Finding the pressure that gives Al6CuPt (P4/mmm) a target volume per atom

Here the goal is a volume per atom of 13.69 Å³ for Al6CuPt (P4/mmm), to within 0.06 Å³, by adjusting the pressure. I did the calculations with r2SCAN in VASP. My runs are limited to 0, 3, 6 and 12 GPa, with nothing in between.

I started at 3 GPa and got 14.56 Å³. The current value is too high. I went to 6 GPa because pressure lowers the volume per atom, and that run returned 14.25 Å³. Linearly, the last two runs point to about 11.4 GPa. I used 12 GPa, the nearest available setting, which comes out at 13.71 Å³. Since this is within the tolerance, I ended the search here.